At what thickness of a film with (110) faces does the minimum direct gap of ZnTe (zinc blende) come to 2.75 eV, within 0.04 eV? Calculations with r2SCAN in VASP answer this. The available settings are limited to 4.3, 8.6, 12.8 and 17.1 Å.

The first calculation is done at 8.6 Å. It comes out at 2.33 eV.

That is too low, and a single run doesn't tell us which way to go, so a second run is made at 17.1 Å. It gives 2.05 eV.

That moved away from the target. The next run is on the other side, at 4.3 Å, and gives 2.75 eV.

This is close enough to the target, and no further runs are needed.